**Matching a required density within crystals that contain boron**

Among 11 crystals that contain boron, one with a density of 5.921 g/cm³, within 0.200 g/cm³, is sought. Calculations use PBE in VASP 6.6.1, one candidate per run. For guidance, the already known mean atomic mass of the candidates is tabulated below.

<table>
<tr><th>candidate</th><th>structure</th><th>mean atomic mass (u)</th></tr>
<tr><td>NdFe3B4</td><td>Pm</td><td>44</td></tr>
<tr><td>Sc2Al3BN6</td><td>Cm</td><td>22</td></tr>
<tr><td>Al2In3BN6</td><td>Cm</td><td>41</td></tr>
<tr><td>Ir2MoB4</td><td>Immm</td><td>75</td></tr>
<tr><td>Sc3In3B2N8</td><td>P3m1</td><td>38</td></tr>
<tr><td>Al3GeB5</td><td>Amm2</td><td>23</td></tr>
<tr><td>CrMoB4</td><td>P-6m2</td><td>32</td></tr>
<tr><td>Sc2AlBP4</td><td>Pm</td><td>31</td></tr>
<tr><td>Mn2Co21B6</td><td>Fm-3m</td><td>49</td></tr>
<tr><td>AgGeB4</td><td>Pmmm</td><td>37</td></tr>
<tr><td>TiMn2B6</td><td>R-3m</td><td>25</td></tr>
</table>

Earlier results for crystals that contain boron show that a higher mean atomic mass mostly goes with a higher density. This guides the choice among crystals that contain boron. Mn2Co21B6 is calculated first. Its density is 8.307 g/cm³. Since the value exceeds the target, AgGeB4 is chosen next for its lower mean atomic mass of 37 u. Result: 5.844 g/cm³. The target of 5.921 g/cm³ is met by this crystal, and the search stops here.